### Setting the maximum zone-centre phonon frequency without LO shift of HfTeS (single layer) with the biaxial strain in its plane: a worked example

We want the maximum zone-centre phonon frequency without LO shift of HfTeS (single layer) to equal 276.28 cm⁻¹, within 1.00 cm⁻¹. The setting we vary is the biaxial strain in its plane. Each run is a PBE calculation in CP2K. Only the following settings can be chosen for a run: -1.2, 0, +1.2 and +2.4 %.

At 0 %, the first calculation yields 284.02 cm⁻¹.

The target is lower than this. With only one run, the direction is unknown. So we also calculate at +1.2 %, which yields 276.09 cm⁻¹.

This value lies within the tolerance. The search ends after two runs.